For HfTi3AlN3 (P-3m1), the strain along [0001] under uniaxial stress is sought at which the volume per atom amounts to 11.443 Å³, with a tolerance of 0.006 Å³. Calculations with LDA in GPAW serve to find it. The settings open to calculation are restricted to -1, -0.5, 0, +0.5 and +1 %.

At 0 %, the first run yields 11.408 Å³. Because the current result is too low and stretching a crystal usually gives it more volume, the search proceeds to +1 %. The value found there is 11.471 Å³. If the last two runs are joined by a straight line, the target is reached at about +0.56 %. The nearest setting that can be used is +0.5 %, where the value is 11.441 Å³. The deviation from the target of 11.443 Å³ is within the tolerance, so the search stops here, after three runs in all.